Task: determine the pressure for which the band gap of AlBN2 (P-6m2) equals 2.201 eV to within 0.010 eV, using PBE+D3(BJ) calculations in CP2K 2026.2. Only 0, 0.5, 1, 1.5 and 2 GPa may be used as settings for the runs.

The first run, at 0 GPa, gives 2.311 eV. The first run, at the outermost setting, gave a value that is too high. With that, the search can only move in one direction. Next comes 1 GPa, with a result of 2.196 eV. That lies within the tolerance, and the search is complete after two runs.